**The biaxial strain in the (0001) plane at which Ge2SnSe3 (P-3m1) reaches a chosen density**

Using PBEsol in the unnamed plane-wave code, we calculate the density of Ge2SnSe3 (P-3m1) at several values of the biaxial strain in the (0001) plane until it reaches 5.890 g/cm³, within 0.009 g/cm³. Calculations are available only at 0, +1, +2 and +3 %, so the answer has to be chosen from among these settings.

At 0 %, the first run gives a value of 6.015 g/cm³. We know that stretching a crystal usually lowers its density. With the value so far too high, this tells us to continue with +1 %, and that run yields 5.950 g/cm³. Drawing a straight line through the last two results, we expect the target near +1.9 %. We therefore run at +2 %, the closest available setting, and obtain 5.888 g/cm³. Since this lies within the tolerance of the target value, we stop here, having made three runs in total.